**Screening crystals of space group P3m1 by density of states near the Fermi level**

This search goes through 14 crystals of space group P3m1 looking for a density of states near the Fermi level of 0.42 states/eV per atom within 0.02 states/eV per atom. The density of states near the Fermi level of each candidate comes from a separate PW91 calculation in SIESTA 5.4.2. Earlier calculations give the volume per atom of all candidates, collected in the following table.

```
candidate	volume per atom (Å³)
AlInSbP	28.41
VSiC2	11.19
NaNbO2	11.72
Al3NiCu	14.50
Si2SnPb5	36.85
MoSiC2	11.83
HfRuN	13.65
Al2InAsN2	16.48
SiGe2Pb3	33.27
Al3CoCu	14.38
Zr5TaC4	15.44
Al3CuAg	16.83
Al4Ni3Cu2Pt	14.15
Ni2BrN	14.64
```

Earlier results for crystals of space group P3m1 show that those with a larger volume per atom mostly have a lower density of states near the Fermi level. This guides which candidate to try next. To begin, we calculate Al2InAsN2 and obtain 0.12 states/eV per atom. We need to go up, so we try VSiC2, whose volume per atom of 11.19 Å³ is smaller. The calculation gives 0.43 states/eV per atom. The result lies within the tolerance, which makes this crystal the answer.